Search among films that contain palladium for a prescribed work function

rev-vdW-DF2 calculations in CP2K are used to identify, among 8 films that contain palladium, a crystal whose work function equals 4.89 eV within 0.03 eV. One candidate is calculated at a time. Below, the candidates are given with the mean nearest-neighbour distance known from earlier calculations.

```
candidate        crystal structure                     film  mean nearest-neighbour distance (Å)
Ti4PdSi2Ge(010)                  –   7 Å, Pd at the surface                                2.565
PdSn(100)                     Pnma                   12.3 Å                                2.730
PdTeSe(11-20)                 P3m1                    9.8 Å                                2.553
Ti5Ni3Pd2(010)                   –  10 Å, Pd at the surface                                2.487
PdPtSi2(100)                Pmn2_1                    5.3 Å                                2.410
PdTe(10-10)              NiAs type                    3.6 Å                                2.769
BaPdAs(11-20)                P-6m2                    8.6 Å                                2.769
HfPdBi(110)                   I4mm                    7.2 Å                                2.805
```

For films that contain palladium, it is known from earlier results that the work function is mostly smaller where the mean nearest-neighbour distance is larger. This relation is applied when candidates are chosen. The first candidate, HfPdBi(110), yields a work function of 4.10 eV. Since this result is too low, a crystal with a smaller mean nearest-neighbour distance is selected next: Ti4PdSi2Ge(010), with 2.565 Å, which gives 4.30 eV. The result lies below the target, and the next candidate is therefore PdPtSi2(100), whose mean nearest-neighbour distance is smaller at 2.410 Å. A value of 4.89 eV is obtained. This crystal is therefore the one sought, and the search was ended after three runs.